I searched for the biaxial strain in the (010) plane at which the band gap of HfGeO4 (Cmmm) comes to 1.87 eV, with a tolerance of 0.02 eV, running PW91 in PySCF 2.15.1. For the structures I used PBEsol relaxations done in advance, with a different method from the one used here. For this I'm restricted to runs at -2.4, -1.6, -0.8 and 0 %.

I started at -0.8 % and got 1.72 eV. That falls short of the target. With only one run the direction is unknown, so I checked 0 %, which gives 1.60 eV. A linear estimate from the last two runs gives roughly -1.80 %, so the next run was at -1.6 %, the closest I can do, with 1.83 eV. Right direction, not far enough. Going on to -2.4 % gives 1.93 eV. I ended up bracketing 1.87 eV between -2.4 % and -1.6 %. These are adjacent settings and neither gets within the tolerance. Of the two, -1.6 % comes closest at 1.83 eV, and linear interpolation puts the target at about -1.92 %.